## Crystals of four elements: selection by volume per atom

Which of 14 crystals of four elements has a volume per atom of 20.556 Å³ within 0.600 Å³? Candidates calculated in turn with HSE06 using VASP 6.6.1.

Known mean atomic mass for all candidates:

| candidate | structure | mean atomic mass (u) |
|---|---|---|
| Al3GaIn6P10 | C2 | 57.5 |
| Ga2CdPbAs4 | I-42m | 94.8 |
| YAlIn2N4 | Cmmm | 50.2 |
| Zn2AlCuTe4 | Ama2 | 91.5 |
| Ga4Te2SeS3 | Cm | 70.9 |
| CsMg4As2P | P4/mmm | 51.4 |
| Nb4Co4Si3Ge | P-43m | 63.7 |
| Al3CuAs2Se2 | P-4m2 | 56.5 |
| Zn2P3C2N | Cc | 32.7 |
| Cu2HgSnTe4 | Aem2 | 119.6 |
| Cu2ZnSnS4 | I-4 | 54.9 |
| LiYbRhSb | F-43m | 101.2 |
| CuAg3Sb4S8 | Pm | 70.7 |
| GaHgSbS | R3m | 106.0 |

Previous results for crystals of four elements: higher mean atomic mass, mostly larger volume per atom. Used to order the candidates. Began with CsMg4As2P, which gives 26.325 Å³. Above target. The next candidate, Zn2P3C2N, has a lower mean atomic mass of 32.7 u and returns 21.120 Å³. Accepted as the crystal looked for. Total: two runs.